At which share of Au replaced by In does Au (bcc) reach a lattice parameter a of 3.49 Å, within 0.03 Å? We answer that by running WC calculations in SIESTA 5.4.2. The runs are limited to 0, 25, 50, 75 and 100 %, with nothing in between.

At 25 %, the result is 3.32 Å. The value is below the target, but one run doesn't tell us which way to move. At 0 % we get 3.26 Å. From a straight line through the last two runs, the target should be around 96 %. We run at 100 %, the nearest available setting, and get 3.75 Å. The linear estimate from the last two runs puts the target at about 47 %. At 50 %, the nearest option, we get 3.44 Å. The results at 50 % and 100 % straddle the target, so we go to 75 %, between the two, and get 3.58 Å. Neither 50 % nor 75 % gets within the tolerance of the target, even though 3.49 Å falls between their results and there is no setting in between. Of the two, 50 % comes closest, at 3.44 Å. Drawing a line between them, we'd expect to reach the target near 59 %.

For reference, this is the full list of runs, kept in the order we ran them.

```
share replaced (%)  a (Å)
25                   3.32
0                    3.26
100                  3.75
50                   3.44
75                   3.58
```